Among 10 crystals that contain titanium, one with a density of 6.2 g/cm³, within 0.1 g/cm³, is sought. Calculations with PBEsol in VASP are run one candidate at a time.

The following table lists the candidates with their mean atomic mass, known beforehand.

```
candidate  structure  mean atomic mass (u)
Ba2HfTiS6      Fm-3m                    69
TiSO4           Cmmm                    24
TiTaVSi6          P2                    50
RbScTi2O6      I-42m                    32
HfTi3B8       P6/mmm                    34
TiV3O8            Cm                    27
TiCuSn2O6         R3                    44
TiNb3Co8        P3m1                    67
BaTiAl2O6        R32                    34
Ti2GaB      P6_3/mmc                    44
```

We choose candidates using a trend in earlier results for crystals that contain titanium. In these, the density is mostly higher when the mean atomic mass is higher.

The search begins with TiSO4. Its density is 4.0 g/cm³. This is too low, so the next candidate has a higher mean atomic mass: TiCuSn2O6, with 44 u. It gives 6.2 g/cm³. This crystal is the one we looked for. The search ends here.